### Going through crystals of space group P6_3mc to match a minimum direct gap

The goal is to find, among 8 crystals of space group P6_3mc, one with a minimum direct gap of 0.28 eV to within 0.05 eV. We compute the minimum direct gap candidate by candidate, using PBE in GPAW. These calculations start from structures relaxed earlier with another method, namely r2SCAN.

For every candidate, we already know the mean atomic mass, listed here:

| candidate | mean atomic mass (u) |
|---|---|
| Mg3TeSe2 | 59.74 |
| MgHgSe2 | 95.71 |
| ZnS | 48.72 |
| ZrC | 51.62 |
| PbS | 119.63 |
| Cd3TeSe2 | 103.80 |
| CsTaS3 | 82.01 |
| Zn3TeSe2 | 80.28 |

Going by earlier results for crystals of space group P6_3mc, those whose mean atomic mass is higher mostly have a minimum direct gap that is smaller. That steers the next pick. Our first calculation is for ZrC, which comes to 0.73 eV. The value is too high. A crystal with a higher mean atomic mass is taken next, Mg3TeSe2 (59.74 u), and gives 1.64 eV. That didn't go as expected. With Mg3TeSe2 we landed further from the target, so clearly the mean atomic mass isn't all that matters. Since the result is too high, the next candidate should have a higher mean atomic mass. We take Cd3TeSe2 (103.80 u) and get 0.18 eV. Drawing a straight line through these two points, the target falls near a mean atomic mass of 100.78 u. Closest among the remaining crystals is MgHgSe2 (95.71 u), which gives 0.27 eV. This is the crystal that meets 0.28 eV, and we stop.